## Target change in volume per atom within a group of point defects in crystals that contain sulfur

Question: which of 10 point defects in crystals that contain sulfur has a change in volume per atom of 0.691 %, within 0.100 %? The change in volume per atom is calculated with PBE+D3(BJ) in VASP, one candidate at a time. The table below gives the distance to the site's neighbours of every candidate. These values come from earlier calculations.

| candidate | crystal structure | defect | mean distance to neighbours (Å) |
|---|---|---|---|
| MoS2 | P6_3/mmc | Ta-doped, cell of 24 atoms | 2.43 |
| ZrS2 | CdI2 type | Te-doped, cell of 27 atoms | 2.88 |
| W4Se5S3 | P3m1 | N-doped, cell of 36 atoms | 2.02 |
| ReMo3Se2S6 | Cm | 8.33% Cl | 2.69 |
| Mo4TeS7 | Pm | 25% Fe | 2.40 |
| In4TeSe2S | P3m1 | Br-doped, cell of 32 atoms | 2.85 |
| W4Se7S | P3m1 | Ga-doped, cell of 36 atoms | 2.61 |
| Sn3Se4S2 | P3m1 | Cl-doped, cell of 36 atoms | 2.78 |
| W4TeS7 | P3m1 | P-doped, cell of 36 atoms | 2.43 |
| WMo3S8 | P-6m2 | 12.5% Br | 2.68 |

The choice follows a trend seen in earlier results for point defects in crystals that contain sulfur. There, a larger distance to the site's neighbours mostly means a larger change in volume per atom.

First candidate: Cl-doped Sn3Se4S2, with -0.291 %. Too low, so the search moves to a larger distance to the site's neighbours. Te-doped ZrS2 has 2.88 Å and gives 2.565 %. The last two results, joined by a straight line, point to a distance to the site's neighbours of about 2.81 Å. Br-doped In4TeSe2S, at 2.85 Å, is the closest left. It gives 0.863 %. Status: no match. Expected distance to the site's neighbours range: 2.78 Å to 2.85 Å, from the results so far and the search rule. Untried candidates in this range: none. Closest result: Br-doped In4TeSe2S, with 0.863 %.